# Finding a target effective electron mass among crystals that contain gallium

Which of these 12 crystals that contain gallium has an effective electron mass of 0.369 mₑ, to within 0.020 mₑ? We find out by calculating candidates one after another with RPBE in GPAW. We did not relax the structures in this step. That had already been done with PBE. We already have the minimum direct gap of every candidate from earlier calculations. The table sums it up.

| candidate | structure | minimum direct gap (eV) |
|---|---|---|
| Al3Ga5N8 | Cm | 2.7 |
| GaCuPCl | R3m | 1.5 |
| LiGaS2 | R3m | 0.8 |
| Ga2In4AsP5 | Pm | 0.5 |
| Be2GaN2Cl | P-6m2 | 1.0 |
| GaInN2 | Cm | 0.4 |
| Ga3In4BN8 | Pm | 0.4 |
| GaPO4 | P3_121 | 4.7 |
| AlGaInP3 | Cm | 1.6 |
| YAl2GaN4 | Cmmm | 2.1 |
| AlGa3O6 | Cm | 2.6 |
| Ga5AsP4 | Imm2 | 1.4 |

Within crystals that contain gallium, the effective electron mass is mostly larger when the minimum direct gap is larger, based on earlier results. We lean on that here. First up is AlGaInP3, with an effective electron mass of 0.130 mₑ. We fell short, so the next pick has a larger minimum direct gap. That is Al3Ga5N8, with 2.7 eV, giving 0.222 mₑ. Linear estimate from the last two results: a minimum direct gap of about 4.5 eV. Among the candidates left, GaPO4 is closest (4.7 eV) and gives 0.534 mₑ. That wraps up the search. Going by the results so far and the rule we used to guide it, the crystal we want should have a minimum direct gap between 2.7 eV and 4.7 eV, but none of the untried candidates falls in that range. The closest result was Al3Ga5N8's, at 0.222 mₑ.